### A search of crystals of four elements for a prescribed longitudinal speed of sound

Among 10 crystals of four elements, we seek a crystal whose longitudinal speed of sound equals 4.3 km/s to within 0.1 km/s. Candidates are calculated one after the other with PET-MAD-S 1.6, using UPET.

Earlier calculations provide the mean nearest-neighbour distance for all candidates. These values are collected below.

```
candidate     structure  mean nearest-neighbour distance (Å)
Zn4TeSe2S          Pmm2                               2.4256
ScAl2InN4           R3m                               2.1337
ZrHf2TiN4          Pmm2                               2.2174
Nb3VC2N2          P-6m2                               2.0845
ZrHfMo2N4         P-6m2                               2.2041
ScGa2In3N6           Cm                               2.0309
AlInSbP              Pm                               2.5231
Mg4Cu3AuSn4       P-43m                               2.6873
Zr2Hf2AsC3         R-3m                               2.3529
Ge2Sn4Te3Se3       P2/m                               3.0187
```

Earlier results for crystals of four elements show that those with a larger mean nearest-neighbour distance mostly have a lower longitudinal speed of sound. This guides the choice of the next candidate.

For ZrHf2TiN4, the first candidate, the calculation gives 6.3 km/s. This is too high, so a crystal with a larger mean nearest-neighbour distance is taken next: Mg4Cu3AuSn4, with a mean nearest-neighbour distance of 2.6873 Å. It gives 4.3 km/s. The crystal thus meets the target of 4.3 km/s, and no further candidate is examined.